The search covers 8 crystals of space group Fd-3m and stops at one whose band gap is 3.33 eV, within 0.10 eV. Calculations use PBEsol in PySCF, one candidate per run. These calculations start from structures relaxed with another method, LDA.

The known mean atomic mass of the candidates is as follows.

| candidate | mean atomic mass (u) |
|---|---|
| SiO2 | 20.0 |
| Si3N4 | 20.0 |
| Zr3N4 | 47.1 |
| CO2 | 14.7 |
| TiO2 | 26.6 |
| Ge3N4 | 39.1 |
| GeO2 | 34.9 |
| SnO2 | 50.2 |

The choice of candidate follows a trend from earlier results for crystals of space group Fd-3m: where the mean atomic mass is higher, the band gap is mostly smaller. Calculation of Ge3N4 comes first and gives 2.15 eV. To raise the result, the search moves to a lower mean atomic mass, choosing GeO2 (34.9 u). Its result is 2.63 eV. The linear estimate from the last two results is a mean atomic mass of about 28.8 u. The closest remaining candidate is TiO2, with 26.6 u. It gives 3.32 eV. The result is close enough to the target, and the search stops at this crystal.